For Sc2AlInN4 (Pmmm), the goal is a volume per atom of 10.873 Å³ within 0.040 Å³, and the pressure that gives it is sought through PBEsol calculations in Quantum ESPRESSO 7.5. Runs are possible at 0, 5, 10, 15 and 20 GPa only, so the answer has to be one of these settings.

At 10 GPa, the first run yields 10.389 Å³. So far the result is too low, and because pressure lowers the volume per atom, the search moves to 5 GPa. There the calculation gives 10.607 Å³. A straight line through the last two runs reaches the target at about -1.1 GPa. The nearest available setting is 0 GPa, which gives 10.853 Å³. This is within the tolerance, and the search ends after three runs.